The pressure at which the lattice thermal conductivity at 300 K of Na2S (antifluorite) reaches 15 W/(m K), within 1 W/(m K), is sought by calculations with PBEsol in GPAW. Calculations can be carried out at 0, 2, 4 and 8 GPa and at no other settings.

A value of 6 W/(m K) results from the initial run at 0 GPa. 4 GPa was chosen next and gave 11 W/(m K). It was selected because the first run, made at an extreme setting, gave a value that was too low, which leaves only the settings on one side.

A linear estimate from the last two runs places the target at about 7.2 GPa. The run is made at 8 GPa, the nearest available setting, and gives 15 W/(m K). This lies within the tolerance of the target, and the search is stopped here.